Finding a crystal with a set effective electron mass among crystals of three elements

Among 13 crystals of three elements, which reaches an effective electron mass of 0.89 mₑ to within 0.03 mₑ? FLEUR MaX-R8.1 calculations with PW91, one candidate at a time, will tell. Geometries come from an earlier relaxation with PBE.

For every candidate, the band gap is already available from previous calculations and is listed below.

```json
[
  {"candidate": "Sc5In2N7", "structure": "R-3m", "band gap (eV)": 0.8},
  {"candidate": "ScInN2", "structure": "P-4m2", "band gap (eV)": 1.2},
  {"candidate": "TiSiC2", "structure": "R3m", "band gap (eV)": 1.3},
  {"candidate": "K2AgBi", "structure": "Cmcm", "band gap (eV)": 0.7},
  {"candidate": "LaYO3", "structure": "P3m1", "band gap (eV)": 4.0},
  {"candidate": "Ag2SiF6", "structure": "Fm-3m", "band gap (eV)": 2.4},
  {"candidate": "ScInN2", "structure": "Fd-3m", "band gap (eV)": 1.6},
  {"candidate": "SiSn3O8", "structure": "R-3", "band gap (eV)": 1.0},
  {"candidate": "K2SiF6", "structure": "Fm-3m", "band gap (eV)": 7.3},
  {"candidate": "Zn3HgS4", "structure": "P3m1", "band gap (eV)": 0.8},
  {"candidate": "Ba2NF", "structure": "P-3m1", "band gap (eV)": 1.6},
  {"candidate": "Li4AsH", "structure": "I4_1/a", "band gap (eV)": 1.0},
  {"candidate": "Al2SbAs", "structure": "P-4m2", "band gap (eV)": 0.7}
]
```

Guide for the choice: in earlier results for crystals of three elements, the effective electron mass was mostly larger where the band gap was larger.

We start with Al2SbAs and obtain 0.11 mₑ.

The value falls short of the target, so the next candidate has a larger band gap. LaYO3, at 4.0 eV, gives 1.06 mₑ.

Since that is too high, Ag2SiF6, with a smaller band gap of 2.4 eV, is next. Result: 0.51 mₑ.

The search for the target of 0.89 mₑ ends without a result. Based on the results and the guiding rule, the band gap should be between 2.4 eV and 4.0 eV. None of the untried candidates has a value there. The best result was 1.06 mₑ, for LaYO3.